Finding the pressure that gives ScTaPb2O6 (P4/mmm) a chosen volume per atom

At what pressure does ScTaPb2O6 (P4/mmm) reach a volume per atom of 12.9 Å³, to within 0.1 Å³? Calculations with r2SCAN in VASP 6.6.1 answer this. Any answer must be taken from the settings that can actually be run, which are 0, 2, 4 and 8 GPa.

A first calculation at 0 GPa yields 13.5 Å³. As pressure lowers the volume per atom, and the result so far is too high, 4 GPa is tried next. It yields 13.2 Å³. On a straight line through the two most recent points, the target would be met at about 8.0 GPa. The closest available setting, 8 GPa, gives 12.9 Å³. This meets the target of 12.9 Å³ within the tolerance, so no further runs are needed.